**Screening films with (010) faces for a required ionisation energy**

Using PBEsol in CP2K 2026.2, we calculate the ionisation energy of 10 films with (010) faces one by one until we find a value within 0.100 eV of 6.318 eV. Before these calculations, all structures had been relaxed with PBE. Previous calculations provide the band gap for every candidate:

| candidate | crystal structure | film | band gap (eV) |
|---|---|---|---|
| HfSnO4(010) | Cmmm | 6.9 Å | 2.366 |
| Si2GeN4(010) | P2_1/m | 6.0 Å | 1.515 |
| HfPbS3(010) | Pnma | 7.6 Å | 1.875 |
| Sc4AlInN6(010) | Cmmm | 13.4 Å | 0.352 |
| ZrTiN2O(010) | Cc | 5.4 Å | 1.783 |
| Ta2O5(010) | Cmmm | 13.1 Å | 0.883 |
| HfGeO4(010) | Cmmm | 6.7 Å | 1.855 |
| MgSn2O3(010) | P2_1/m | 6.0 Å | 1.452 |
| HfTiO4(010) | Pc | 15.0 Å | 2.862 |
| HfTi2Si3C6(010) | Cm | 9.7 Å | 0.638 |

Among films with (010) faces, a larger band gap has mostly gone with a higher ionisation energy in earlier results, and this guides which candidate to try next.

1. Run 1: HfSnO4(010), giving 7.679 eV.
2. To bring the value down toward the target, we try a smaller band gap. MgSn2O3(010), at 1.452 eV, gives 4.567 eV.
3. According to a straight line through the two most recent results, the target corresponds to a band gap of about 1.966 eV. The candidate closest to this value is HfPbS3(010), with 1.875 eV, and it produces 6.369 eV.

That meets the requirement, and this crystal is the one the search was after. The search took three runs.